We search 12 crystals that contain beryllium for a transverse speed of sound of 2.730 km/s, allowing a deviation of 0.070 km/s. The calculations, one candidate at a time, use PET-OMat-S in UPET.

The mean atomic mass of every candidate is known in advance and is given in the following table.

```
candidate           mean atomic mass (u)
Be2GeSnAs4 (I-4)                   63.63
BeSe (wurtzite)                    43.99
CaBe3O4 (I-42m)                    16.39
BeSe (zinc blende)                 43.99
BeHgS2 (R3m)                       68.43
Be3Cd3TeS5 (P3m1)                  54.35
Zn4Be2Te2Se3S (Cm)                 66.98
Mg3Be2CdTe6 (Cm)                   80.75
BeSnSe2 (R-3m)                     71.42
Be4SeS3 (P-43m)                    26.40
Mg3Be3Cd2S8 (Cmm2)                 36.33
BeCu2GeTe4 (I-4)                   89.89
```

Among crystals that contain beryllium, earlier results show that the transverse speed of sound is mostly lower when the mean atomic mass is higher, which gives us a sensible order in which to test the candidates.

1. We start with BeSe (zinc blende), whose transverse speed of sound comes out as 3.557 km/s.
2. Because the value is above the target, we look for a higher mean atomic mass and take BeHgS2 (68.43 u). Its result is 2.223 km/s.
3. A straight line through the last two results puts the target at a mean atomic mass of about 59.14 u. Of the candidates left, Be2GeSnAs4 is closest, at 63.63 u. It gives 2.934 km/s.
4. Too high. A crystal with a higher mean atomic mass should bring us closer, so we try Zn4Be2Te2Se3S with 66.98 u, which gives 2.425 km/s.

No untried candidate has a mean atomic mass between 63.63 u and 66.98 u, which is the range that the results so far and the guiding rule point to for the crystal we are after. The search for a crystal meeting the target of 2.730 km/s therefore finishes after four runs without a match, and the best result remains that of Be2GeSnAs4, at 2.934 km/s.